### Locating the biaxial strain in the (001) plane that yields a desired in-plane stress for BaTiO3 (cubic perovskite)

At which biaxial strain in the (001) plane does the in-plane stress of BaTiO3 (cubic perovskite) reach 4.5 GPa, within 0.5 GPa? We answer this with revPBE calculations in SIESTA. The accessible settings are restricted to -1.6, -0.8, +0.8 and +1.6 %.

We start at -0.8 % and obtain -2.3 GPa.

The value obtained so far is too low. It is known that more stretching needs more tensile stress, so the search moves to +1.6 % and obtains 4.3 GPa. The result is close enough to the target of 4.5 GPa, so no further runs are needed.